Which of 9 crystals of four elements has a formation energy of −1.195 eV/atom, within 0.090 eV/atom? The formation energy is calculated with r2SCAN in VASP for one candidate at a time.

The following table reports the mean nearest-neighbour distance of each candidate from earlier calculations.

```json
[
  {"candidate": "CaMg2WO6 (P2_1/c)", "mean nearest-neighbour distance (Å)": 1.971},
  {"candidate": "ZrMoSiC (R3m)", "mean nearest-neighbour distance (Å)": 2.302},
  {"candidate": "TiNb3Al2Rh6 (P-3m1)", "mean nearest-neighbour distance (Å)": 2.563},
  {"candidate": "Al4TeSeO4 (Cmmm)", "mean nearest-neighbour distance (Å)": 2.146},
  {"candidate": "Cs2NbSbO6 (Fm-3m)", "mean nearest-neighbour distance (Å)": 2.222},
  {"candidate": "MgGe2SeS2 (I4/mmm)", "mean nearest-neighbour distance (Å)": 2.688},
  {"candidate": "YTiAl2O6 (R3)", "mean nearest-neighbour distance (Å)": 1.952},
  {"candidate": "MgZnCu2O4 (Pmmm)", "mean nearest-neighbour distance (Å)": 2.091},
  {"candidate": "Zr2HfCN2 (P-3m1)", "mean nearest-neighbour distance (Å)": 2.267}
]
```

Earlier results for crystals of four elements show that those with a larger mean nearest-neighbour distance mostly have a higher formation energy. This guides the choice of candidates.

For Cs2NbSbO6, the first candidate, the calculation gives −2.012 eV/atom. To raise the value, the next candidate is ZrMoSiC, with a larger mean nearest-neighbour distance of 2.302 Å. Its result is −0.417 eV/atom. From a linear estimate, the target corresponds to a mean nearest-neighbour distance of about 2.263 Å. The search continues with Zr2HfCN2, whose mean nearest-neighbour distance of 2.267 Å is nearest, and obtains −1.738 eV/atom. Taken together with the rule that guided the search, the results so far place the mean nearest-neighbour distance of the wanted crystal between 2.267 Å and 2.302 Å. None of the untried candidates has a mean nearest-neighbour distance in that interval, so the search ends here after three runs. The closest result was that of Zr2HfCN2, at −1.738 eV/atom.